For GaCuS2 (P4/mmm), the strain along [001] under uniaxial stress is changed until the volume per atom is 15.382 Å³, within 0.010 Å³. All runs are done with PBE+D3(BJ) in GPAW. Only the values -2.4, -1.6, -0.8 and 0 % can be sampled in the calculations.

The search begins at 0 %, which gives 15.517 Å³.

The last value was too high. It is known that stretching a crystal usually gives it more volume. This points to -0.8 % as the next setting. The run gave 15.450 Å³.

A straight line through the last two runs reaches the target at about -1.61 %. The nearest available setting is -1.6 %, which gives 15.380 Å³.

The target is reached at -1.6 %, where the value is 15.380 Å³. This took three runs.